Calculations with PBE in GPAW determine the biaxial strain in its plane at which the minimum direct gap of SiGe2P3 (single layer) comes to 1.651 eV, within 0.020 eV. The available settings are limited to 0, +1.5, +3 and +4.5 %.

Starting at 0 % gives a value of 1.782 eV. The starting setting lay at the limit of the range, and its value exceeded the target. All remaining candidates lay on one side of it. +1.5 % was tried next and gave 1.651 eV. The target of 1.651 eV is met within the tolerance, and the search is complete.